Which of 11 crystals of four elements comes to a Debye temperature of 295 K, within 10 K, was determined through successive PBEsol calculations in VASP, one candidate per run.

The following table lists the candidates with their previously known mean atomic masses.

```
candidate           mean atomic mass (u)
KNaAl2Te4 (I422)                    78.3
Al4SeCN2 (I-42m)                    28.4
AlGaIn2Sb4 (R3m)                   101.7
K2Li2SeS (Imma)                     33.9
Al2InSbP2 (Imm2)                    58.7
Ca3BPO3 (P6_3/mmc)                  26.3
AlGa3SbP3 (R3m)                     56.4
Hf2NiPtSn2 (R3m)                   141.4
CsMo2BiO8 (P-3m1)                   55.1
MgZn2Cd3O6 (P31m)                   49.0
BaAgTeF (P4/nmm)                    97.9
```

Among crystals of four elements, a higher mean atomic mass has in earlier results mostly gone with a lower Debye temperature, which served as a guide in choosing the next candidate.

1. For CsMo2BiO8, the first crystal calculated, the Debye temperature is 184 K.
2. The result lies below the target, and the search moves to a lower mean atomic mass. For Al4SeCN2 (28.4 u) the calculation yields 681 K.
3. From the last two results, a linear estimate points to a mean atomic mass of about 49.1 u. Among the crystals not yet calculated, MgZn2Cd3O6 lies nearest, at 49.0 u, and gives 288 K.

This crystal is therefore the one that was sought, and the search ended there.